**Locating a desired band gap among crystals that contain scandium**

The aim was to identify which of 14 crystals that contain scandium had a band gap of 4.683 eV within 0.200 eV. Candidates were calculated one after the other with PBEsol in VASP 6.6.1.

For each candidate, the mean nearest-neighbour distance had been obtained in earlier calculations. These values are shown below.

| candidate | mean nearest-neighbour distance (Å) |
|---|---|
| YSc2In2N5 (I4/mmm) | 2.24 |
| Sc2GaAuGe2 (Pmm2) | 2.62 |
| NaScZn4As4 (P2/m) | 2.54 |
| YScP2O8 (I-4m2) | 1.66 |
| ScHO2 (Pnma) | 1.43 |
| YScNb2O8 (P2) | 1.95 |
| YScInN3 (P3m1) | 2.31 |
| Sc3Te3N (P-62m) | 2.42 |
| Sc3CdC (Pm-3m) | 2.44 |
| ScAl4BN6 (P3m1) | 1.82 |
| Sc2CN (P4/mmm) | 2.28 |
| Sc2Ga2InN5 (C2/m) | 2.16 |
| Y3Sc3Ta2O14 (C2) | 2.04 |
| ScB4P5 (R3m) | 2.02 |

For crystals that contain scandium, earlier results indicated that the band gap was mostly smaller when the mean nearest-neighbour distance was larger. The choice of candidates followed this trend.

First, 1.105 eV was obtained for YScInN3. The value lay below the target, and the search moved to a smaller mean nearest-neighbour distance. The candidate YScP2O8, with a mean nearest-neighbour distance of 1.66 Å, gave 4.349 eV. Since the value fell short of the target, the next candidate was chosen with a smaller mean nearest-neighbour distance. The calculation for ScHO2 (1.43 Å) yielded 4.678 eV. This value fell within the tolerance, so the crystal was accepted and the search was concluded.